For Ge3SnBr8 (P-6m2), which biaxial strain in the (0001) plane gives a minimum direct gap of 2.110 eV, within 0.020 eV? Each run is a rev-vdW-DF2 calculation in VASP. Only the following settings are available: -4.5, -3, -1.5 and 0 %.

A first calculation at 0 % yields 2.208 eV. The first run used a setting at one end of the range. Its result was too high. Only settings on one side remain. The next run uses -1.5 % and gives 2.101 eV. The target was 2.110 eV. This result is within the tolerance, so the search ends.